**Search over share of Co replaced by Ti for the density of NaCoO2 (R-3m)**

The question is which share of Co replaced by Ti brings the density of NaCoO2 (R-3m) to 4.174 g/cm³, within 0.030 g/cm³. It is answered with r2SCAN in VASP 6.6.1. The data set covers 0, 33.3, 66.7 and 100 % and no other settings.

First run: at 100 %, 4.086 g/cm³.

At the end setting of the first run, the value was too low. So the search can only move one way. 33.3 % comes next, with a result of 4.423 g/cm³.

The results at 33.3 % and 100 % bracket the target. We run at 66.7 %, which lies between them, and get 4.234 g/cm³.

No setting meets the target. 66.7 % and 100 % are neighbours, and the target of 4.174 g/cm³ lies between their results. Neither result is within the tolerance. The closest is 66.7 %, with 4.234 g/cm³. A straight line between the two results reaches 4.174 g/cm³ at about 80 %.

All runs from this search are listed below in the order they were made.

| share replaced (%) | density (g/cm³) |
|---|---|
| 100 | 4.086 |
| 33.3 | 4.423 |
| 66.7 | 4.234 |